# Searching among crystals that contain lead for a given formation energy

Which of 12 crystals that contain lead has a formation energy of -0.970 eV/atom, within 0.100 eV/atom? To find out, the formation energy is calculated with PBE in CP2K for one candidate at a time.

The table that follows lists the volume per atom of each candidate, taken from earlier calculations.

```
candidate      structure  volume per atom (Å³)
Hf2TiSnPb4O12       Imm2                 14.09
BaSr3Pb4              Cm                 39.35
Si2SnPbC2             Cm                 19.11
Lu2Pb2O7           Fd-3m                 13.85
SrPbP              P-6m2                 30.39
Pb3P2N2               Pm                 23.61
Ru3PbO8             C2/m                 11.88
ZrHf2NbPb4O12     I4/mmm                 14.30
HfTaPb2O6         P4/mmm                 13.83
Ge2PbSe3           P-3m1                 25.19
Si4Pb              I-4m2                 23.83
Sr2RuPbO6           I4/m                 14.76
```

Earlier results for crystals that contain lead show that those with a larger volume per atom mostly have a higher formation energy. This trend guides the choice of candidates.

We begin with SrPbP, which gives -0.408 eV/atom. Being too high, the value points to a smaller volume per atom. Accordingly, Ge2PbSe3 (25.19 Å³) is calculated next, giving -0.333 eV/atom. Here the rule of thumb fails, as the value for Ge2PbSe3 has moved away from the target. Other factors besides the volume per atom must play a part, and further candidates are needed. Being too high, the value points to a smaller volume per atom. Accordingly, Si2SnPbC2 (19.11 Å³) is calculated next, giving 0.469 eV/atom. Against expectation, the calculation for Si2SnPbC2 leads away from the target. Since the volume per atom does not account for everything, more candidates have to be tried. Being too high, the value points to a smaller volume per atom. Accordingly, Ru3PbO8 (11.88 Å³) is calculated next, giving -0.941 eV/atom. With this result inside the tolerance, the search among the crystals stops here.